**Adjusting the number of layers to obtain a given minimum direct gap in PtS2 (CdI2 type)**

At which number of layers does the minimum direct gap of PtS2 (CdI2 type) come to 0.89 eV, within 0.05 eV? I answered this with calculations using LDA in VASP. I took the geometries from a prior relaxation with PBE+D3(BJ). Only 1, 2, 3 and 4 layers can be used as settings.

The first run, at 2 layers, gives 1.14 eV.

The value is too high. Since one run alone does not indicate the direction, I tried 4 layers next and obtained 0.92 eV. That is close enough to the target of 0.89 eV, and no further runs were needed.